Among 11 films with (0001) faces that contain silicon, we looked for one with a work function of 4.147 eV, allowing 0.030 eV, and evaluated the candidates one by one with PBEsol in Quantum ESPRESSO. The table below lists the mean nearest-neighbour distance of each candidate, as known from earlier calculations.

| candidate | crystal structure | film | mean nearest-neighbour distance (Å) |
|---|---|---|---|
| Zr6SiCN2(0001) | – | 10 Å, Si at the surface | 2.268 |
| Rh3Si2(0001) | – | 10 Å, Rh at the surface | 2.393 |
| VSi2(0001) | P6_222 | 8.4 Å | 2.462 |
| TaSi2(0001) | P6_222 | 10.9 Å | 2.575 |
| PtRh2Si2(0001) | – | 10 Å, Pt at the surface | 2.380 |
| Co3Si(0001) | P6_3/mmc | 7.9 Å | 2.414 |
| NbSi2(0001) | P6_222 | 6.6 Å | 2.579 |
| Mo6SiSn(0001) | – | 9 Å, Si at the surface | 2.638 |
| WSi2(0001) | P6_222 | 8.8 Å | 2.487 |
| MoSi2(0001) | P6_222 | 8.8 Å | 2.485 |
| NiRh2Si2(0001) | – | 10 Å, Ni at the surface | 2.347 |

Among films with (0001) faces that contain silicon, a larger mean nearest-neighbour distance has mostly gone with a smaller work function in earlier results, and this guides which candidate to try.

A first calculation for VSi2(0001) yields a work function of 4.196 eV.

The value is above the target, and the next candidate therefore has a larger mean nearest-neighbour distance. For MoSi2(0001), with 2.485 Å, the result is 4.272 eV.

The result for MoSi2(0001) moved away from the target, against the rule of thumb, so the mean nearest-neighbour distance is clearly not all that counts. We continued the search nonetheless. Since the result is too high, we chose WSi2(0001), whose mean nearest-neighbour distance is larger at 2.487 Å, and obtained 4.359 eV.

The outcome for WSi2(0001) runs against the rule of thumb, showing that the mean nearest-neighbour distance does not account for everything. The search continued. Since the result is too high, we chose TaSi2(0001), whose mean nearest-neighbour distance is larger at 2.575 Å, and obtained 4.249 eV.

The result exceeds the target, so the next choice was NbSi2(0001), with its larger mean nearest-neighbour distance of 2.579 Å. It gives 4.146 eV.

This lies within the tolerance around the target of 4.147 eV, so this crystal is the one sought, found after five runs.